**Finding the pressure that gives CaO (rock salt) a prescribed change in volume per atom**

Calculations with PBEsol in Quantum ESPRESSO are used to determine the pressure at which the change in volume per atom of CaO (rock salt) equals −10.3 %, within 0.4 %. The settings at which a calculation may be performed are restricted to 4, 8, 12 and 16 GPa.

First, the calculation is carried out at 8 GPa. The result is −5.9 %. The value exceeds the target, but one run does not show which way to go. A further run at 12 GPa is made, and −8.2 % is obtained. The linear estimate from the last two runs is about 15.7 GPa. Since 16 GPa is the nearest available setting, it is chosen, and it gives −10.3 %. The result agrees with the target within the tolerance, so the search is stopped after three runs.